## Searching films with (001) faces that contain copper for a crystal of given work function

Goal: find, among 9 films with (001) faces that contain copper, one with a work function of 4.14 eV (±0.05 eV). Each candidate is calculated in turn with optB88-vdW in SIESTA.

Earlier calculations give the mean nearest-neighbour distance of each candidate:

```
candidate     crystal structure                     film  mean nearest-neighbour distance (Å)
Ca2CuO3(001)               Immm                   12.0 Å                                 2.08
TiCoCu(001)                   –   9 Å, Co at the surface                                 2.39
Cu2Sb(001)                    –  12 Å, Sb at the surface                                 2.62
Cu4PbSb(001)                  –  12 Å, Pb at the surface                                 2.62
Cu4SbAs(001)                  –  12 Å, As at the surface                                 2.58
TiCuRu(001)                   –   9 Å, Ru at the surface                                 2.51
Cu4SnSb(001)                  –  12 Å, Sn at the surface                                 2.62
TiCuSi(001)                   –   9 Å, Si at the surface                                 2.56
TiCu2(001)                    –   9 Å, Cu at the surface                                 2.56
```

The choice uses a trend from earlier results for films with (001) faces that contain copper: where the mean nearest-neighbour distance is larger, the work function is mostly larger too.

Starting with TiCu2(001): 4.50 eV. Above the target. A smaller mean nearest-neighbour distance is tried with TiCuRu(001) (2.51 Å), which gives 4.29 eV. Too high. A smaller mean nearest-neighbour distance should help, so TiCoCu(001) (2.39 Å) comes next and yields 4.11 eV. That is the one, so no further candidates need to be checked.